The question here is at which biaxial strain in the (0001) plane the density of MgZn3O4 (P3m1) reaches 4.83 g/cm³, within 0.01 g/cm³, and we answer it with PBE calculations in VASP 6.6.1. What we have to work with is a fixed set of settings, namely -1, -0.5, 0, +0.5 and +1 %.

First we try 0 %. That gives 4.78 g/cm³.

The value so far is too low, and since stretching a crystal usually lowers its density, the next setting to try is −0.5 %, which gives 4.81 g/cm³.

A straight line through the last two runs reaches the target at about −0.83 %. The nearest setting we can use is −1 %, and it gives 4.83 g/cm³.

So we have hit the target of 4.83 g/cm³ within the tolerance, and it took three runs in total.

To keep track of everything, the table below collects every run described above, in the order it was made.

```
strain (%)	density (g/cm³)
0	4.78
-0.5	4.81
-1	4.83
```